## Target lattice parameter c of W2SiC (R-3m): scan over pressure

Calculations with r2SCAN in the unnamed plane-wave code were run for W2SiC (R-3m) to find the pressure giving a lattice parameter c of 20.713 Å, within 0.004 Å. Calculations were possible only at 0, 1.5, 3 and 4.5 GPa, so the search was restricted to these settings.

At 1.5 GPa, the first calculation gave 20.704 Å. The result was too low, and it is known that pressure usually shortens the lattice parameters. The search therefore moved to 0 GPa, which gave 20.724 Å. The search ended without a match. Between 0 GPa and 1.5 GPa, which are neighbours among the available settings, the result crossed 20.713 Å, yet neither value was close enough. Of the two, 1.5 GPa was closer with 20.704 Å. Interpolating linearly gave an estimate of about 0.8 GPa.